**On the pressure at which SnPbO3 (cubic perovskite) attains a set band gap**

Target: a band gap of 2.55 eV for SnPbO3 (cubic perovskite), within 0.03 eV, reached by adjusting the pressure. Each run is an r2SCAN calculation in VASP 6.6.1. Runs are restricted to the settings 0, 2.5, 5 and 7.5 GPa.

First, 0 GPa is tried, giving 2.19 eV. An extreme setting was used first and produced a result below the target. Only one side of the range is left to search. 5 GPa gave 2.57 eV. This result lies within the tolerance, so no further runs are needed. Total: two runs. For exactly 2.55 eV, interpolation gives about 4.74 GPa.